At which strain along [010] under uniaxial stress does the uniaxial stress of Sc6AlInN8 (P2/m) reach -1.9 GPa, within 0.4 GPa? This is determined here through PET-OMAD-S calculations in UPET. Calculations are available only at the following settings: -1, -0.5, +0.5 and +1 %.

Starting at +0.5 %, the value obtained is 1.7 GPa. At this stage the result is too high. It is known that more stretching needs more tensile stress. The search therefore moves to -0.5 %, where the value is -1.8 GPa. The target is thereby reached within the tolerance, which ends the search after a total of two runs.